At which share of Te replaced by S does the lattice parameter a of Zn4Te3Se (R3m) reach 7.1763 Å, within 0.0400 Å? To answer this, we ran Stillinger-Weber calculations in LAMMPS. Runs exist for 0, 16.7, 50, 83.3 and 100 % and for no other settings.

The first run, at 83.3 %, gives 6.8181 Å. This is too low. A single run can't tell us which way to move, so the next run is at 16.7 %, giving 7.2438 Å. Somewhere between 16.7 % and 83.3 % the target is reached. A run at 50 %, in that range, gives 7.0655 Å. No setting hits the target of 7.1763 Å. The results for 16.7 % and 50 %, which are neighbours, lie on either side of it, but neither is within the tolerance. The closer of the two is 16.7 %, with 7.2438 Å. A straight line between the two results reaches the target at about 29 %.